We looked for the shear strain between [001] and [010] that brings the mean nearest-neighbour distance of Ti2TaNbN4 (P2/m) to 2.1170 Å (tolerance 0.0008 Å), calculating with PET-MAD-S 1.6 in UPET 0.3.1. We can carry out calculations at 0, +1.2, +2.4 and +3.6 %, and at no other settings.

A first calculation at +1.2 % yields 2.1280 Å. The value lies above the target, so a second point at +2.4 % was calculated to fix the direction. It gives 2.1226 Å.

From the last two runs, a linear estimate gives roughly +3.6 %. The run at +3.6 %, the closest available, yields 2.1174 Å. That falls within the tolerance, which ends the search after three runs.